The task is to find the pressure at which SrBi2O6 (P-31m) has a volume per atom of 14.756 Å³. A result within 0.070 Å³ counts. We use r2SCAN in VASP 6.6.1. Runs are possible at 0, 2.5, 5 and 7.5 GPa, and at no other setting.

We start at 5 GPa. The result is 15.177 Å³. So far the value is too high. Since pressure lowers the volume per atom, the search moves to 7.5 GPa. That run gives 14.802 Å³. That is within the tolerance, so the search ends.